## Band gap of BeO (P4_2/mnm) as a function of biaxial strain in the (110) plane

At what biaxial strain in the (110) plane does the band gap of BeO (P4_2/mnm) come to 6.5 eV, within 0.1 eV? Calculations with PBEsol in VASP 6.6.1 answer this. The computed data cover only the settings 0, +1.5, +3 and +4.5 %.

Run one, at 0 %, gives 7.1 eV. The next run uses +1.5 % and gives 6.8 eV. It lies on the only remaining side, because the first run, at an extreme setting, was too high. A linear estimate places the target at about +3.0 %. The run at the nearest setting, +3 %, yields 6.5 eV. The target of 6.5 eV is thus met within the tolerance.